**Crystals that contain cadmium and the search for a wanted band gap**

The task is to find, among 12 crystals that contain cadmium, a crystal with a band gap of 2.86 eV within 0.06 eV. We use LDA in CP2K and treat the candidates one by one. The geometries rest on r2SCAN, with which we relax each crystal before the calculations reported here.

The following table lists the mean atomic mass of each candidate, which is known beforehand.

```
candidate    structure  mean atomic mass (u)
CdTiO3             R-3                 41.65
MgCd3O4           Amm2                 53.19
MgZn8CdSe10       P3m1                 72.47
KCd4As3           R-3m                 89.19
LaY2Cd3          P-3m1                108.99
CdHgO2          P4/nmm                 86.25
Zn2Cd4Se5S        P3m1                 83.94
CaMgCdO3          C2/m                 37.46
MgCdSe2           R-3m                 73.66
Cd4HgSe5          P3m1                104.51
Cd6Te5S          P-4m2                112.04
GaInCdO4           R3m                 51.56
```

The choice of the next candidate follows a trend seen in earlier results for crystals that contain cadmium: a higher mean atomic mass mostly comes with a smaller band gap.

For KCd4As3, our first candidate, the calculation yields 0.00 eV. Since the result falls short of the target, the next candidate has a lower mean atomic mass. We take CdTiO3 (41.65 u) and find 2.86 eV. With this crystal the search reaches its goal. It takes two runs in all.